For a set of 12 crystals of four elements, a candidate with a band gap of 1.53 eV, within 0.10 eV, was sought. The calculations were performed with VASP 6.6.1 and PBE+D3(BJ), one candidate at a time. The structures used here were obtained from a preceding relaxation with PBE.

Values of the mean atomic mass, available for all candidates beforehand, are collected below.

| candidate | structure | mean atomic mass (u) |
|---|---|---|
| Li4Mg8GaAg3 | Pm-3m | 38 |
| Cd5Te2SeS2 | I-4m2 | 96 |
| NaLiSeS | P3m1 | 35 |
| Li2Mg4GaAg | P4/mmm | 36 |
| Li3PSeS3 | Cm | 28 |
| CaMgSi2O6 | C2/c | 22 |
| AuSnTeSe | R3m | 131 |
| AgSnTeSe | R3m | 108 |
| CuSnTeSe | R3m | 97 |
| SrCaTeS | R3m | 72 |
| AlGa2InO6 | R3 | 38 |
| Ba2HgB2O6 | R-3m | 54 |

Candidates were selected with the help of earlier results for crystals of four elements, which show that a higher mean atomic mass mostly coincides with a smaller band gap.

1. The first candidate was CuSnTeSe, for which a band gap of 0.00 eV was obtained.
2. Since the value fell short of the target, Ba2HgB2O6, with a lower mean atomic mass of 54 u, was calculated next, yielding 1.47 eV.

Agreement within the tolerance was thereby obtained, and the search among the crystals was ended after two runs.